Question: at which pressure does the lattice parameter a of ReMoTe2S2 (P-6m2) reach 3.394 Å, within 0.003 Å? Calculations with rev-vdW-DF2 in CP2K are used to answer it. Only the following settings can be checked: 0, 1.5, 3, 4.5 and 6 GPa.

A first calculation at 0 GPa returns 3.420 Å. The value so far is too high. Since pressure usually shortens the lattice parameters, the next run moves to 3 GPa, which gives 3.387 Å. Between 0 GPa and 3 GPa the target is crossed. A run at 1.5 GPa gives 3.403 Å. Result of the search: no setting found. The target, 3.394 Å, falls between the values for the neighbouring settings 1.5 GPa and 3 GPa, and neither is close enough. 3 GPa is nearer, at 3.387 Å. Interpolating linearly, the target would be reached at about 2.3 GPa.